To find the biaxial strain in the (10-10) plane at which Ga2BAs3 (P3m1) attains a density of 4.998 g/cm³, within 0.010 g/cm³, we performed a series of PBE calculations with VASP. Since runs are possible only at 0, +1.2, +2.4 and +3.6 %, the answer is restricted to these values.

An initial calculation at 0 % yields 5.086 g/cm³.
It is known that stretching a crystal usually lowers its density. As the current result was too high, this pointed to +1.2 % as the next setting, and the run there gave 5.000 g/cm³.
This is close enough to the target of 4.998 g/cm³ to fall within the tolerance, which ended the search.